Calculations with PBEsol, run in VASP, are used to find the biaxial strain in the (100) plane that brings the density of ZnAg6Sn (Pmm2) to 10.30 g/cm³, allowing 0.03 g/cm³ either way. The choice is limited, as the calculations can be carried out only at -2.4, -1.2, 0, +1.2 and +2.4 %.

A first calculation at 0 % comes out at 10.11 g/cm³.

So far the value is too low. Since stretching a crystal usually lowers its density, the next setting to try is -1.2 %, which gives 10.25 g/cm³.

The last step went the right way but not far enough, so the next run is at -2.4 %, further on. It gives 10.39 g/cm³.

No setting meets the target of 10.30 g/cm³. It lies between the values for the adjacent settings -2.4 % and -1.2 %, and both fall outside the tolerance. -1.2 % comes closest, with 10.25 g/cm³. A simple linear interpolation puts the crossing point at around -1.6 %.